**Screening phosphorus-doped crystals that contain antimony by substitution energy**

The question here is which of 11 phosphorus-doped crystals that contain antimony has a substitution energy of -0.424 eV, within 0.050 eV. We calculate the substitution energy for one candidate at a time, using PBEsol in VASP.

Earlier calculations provide the distance to the site's neighbours of every candidate, as summarized in the following table.

<table>
<tr><th>candidate</th><th>crystal structure</th><th>defect</th><th>mean distance to neighbours (Å)</th></tr>
<tr><td>FeSb</td><td>Cmcm</td><td>P-doped, cell of 32 atoms</td><td>2.3428</td></tr>
<tr><td>CoSbS</td><td>P2_13</td><td>P-doped, cell of 24 atoms</td><td>2.3361</td></tr>
<tr><td>GaIn2Sb2As</td><td>Pmn2_1</td><td>P-doped, cell of 24 atoms</td><td>2.5417</td></tr>
<tr><td>PdSbSe</td><td>P2_13</td><td>P-doped, cell of 24 atoms</td><td>2.4965</td></tr>
<tr><td>Ga3Sb2As</td><td>P3m1</td><td>P-doped, cell of 24 atoms</td><td>2.4081</td></tr>
<tr><td>Bi2Sb2Te3Se3</td><td>C2/m</td><td>P-doped, cell of 30 atoms</td><td>2.6848</td></tr>
<tr><td>SbAsTe2S</td><td>R3m</td><td>P-doped, cell of 35 atoms</td><td>2.8028</td></tr>
<tr><td>Al2SbAs</td><td>P3m1</td><td>P-doped, cell of 36 atoms</td><td>2.4371</td></tr>
<tr><td>Ga2SbAs</td><td>R3m</td><td>P-doped, cell of 28 atoms</td><td>2.4234</td></tr>
<tr><td>SbAs3Te5Se</td><td>P1</td><td>P-doped, cell of 30 atoms</td><td>2.7976</td></tr>
<tr><td>Na3SbO4</td><td>P-43n</td><td>P-doped, cell of 32 atoms</td><td>1.5663</td></tr>
</table>

Among phosphorus-doped crystals that contain antimony, a larger distance to the site's neighbours mostly goes with a higher substitution energy, according to earlier results. This guided which candidate to try next. We start with P-doped Na3SbO4, which gives -4.662 eV. The last result falls short, so we go to P-doped PdSbSe, where the distance to the site's neighbours is larger (2.4965 Å). The calculation gives 0.381 eV. The next candidate is chosen with a straight line through the last two results, which meets the target at a distance to the site's neighbours of about 2.3480 Å. This is closest to P-doped FeSb (2.3428 Å), which gives -0.408 eV. This crystal is the one the search was after. Finding it took three runs in total.